For GeSnSb4Te8 (single layer), the biaxial strain in its plane is varied until the mean nearest-neighbour distance reaches 3.0324 Å within 0.0010 Å. Each run is a MACE-MPA-0 calculation in MACE 0.3.16. Results are available for 0, +1, +2 and +4 %, and nowhere in between.

A first calculation at 0 % yields 3.0215 Å. So far the result is too low, and stretching a crystal usually moves its atoms apart. This points to +2 % as the next setting. It gives 3.0325 Å. This is within the tolerance, so the search ends here.